Matching a wanted maximum zone-centre phonon frequency without LO shift among crystals of space group P3m1

This section looks for one among 8 crystals of space group P3m1 with a maximum zone-centre phonon frequency without LO shift of 331.58 cm⁻¹, within 10.00 cm⁻¹. Candidates are calculated one at a time with SevenNet-l3i5 in SevenNet 0.13.0.

The table below lists the bulk modulus of each candidate. These values come from earlier calculations.

\begin{tabular}{lr}
\hline
candidate & bulk modulus (GPa) \\
\hline
Fe3Co10Pd & 149.4 \\
TiTa2V5C4 & 200.2 \\
In4AsP3 & 55.0 \\
AlGa3Sb3P & 44.2 \\
In2SbAs & 41.8 \\
Ce2LuYO6 & 118.6 \\
TiNbAl2Co8 & 185.8 \\
Ti3V3Si2C4 & 200.2 \\
\hline
\end{tabular}

The choice is guided by earlier results. For crystals of space group P3m1, those with a higher bulk modulus mostly show a higher maximum zone-centre phonon frequency without LO shift. The first calculation is for Fe3Co10Pd. Its maximum zone-centre phonon frequency without LO shift is 416.42 cm⁻¹. Since this is too high, Ce2LuYO6 is chosen next. Its bulk modulus, 118.6 GPa, is lower. It gives 461.23 cm⁻¹. For Ce2LuYO6, the value moved away from the target, against the rule. The bulk modulus alone does not decide the result. The search continues. Since the result is too high, the next candidate has a lower bulk modulus. It is In4AsP3, whose bulk modulus is 55.0 GPa. The calculation gives 329.41 cm⁻¹. So this crystal meets the target of 331.58 cm⁻¹. The search stops.